Goal: a mean nearest-neighbour distance of 2.6025 Å for In6SbAs3P2 (P31m), within 0.0009 Å, by adjusting the strain along [0001] under uniaxial stress. Calculations: PBEsol, the unnamed code. The only settings available for runs are -3, -2, -1 and 0 %.

First run: −1 %, result 2.5969 Å.

The result so far is too low. Since stretching a crystal usually moves its atoms apart, I moved to 0 %, which gives 2.6023 Å.

This meets the target of 2.6025 Å within the tolerance, and I stopped after two runs.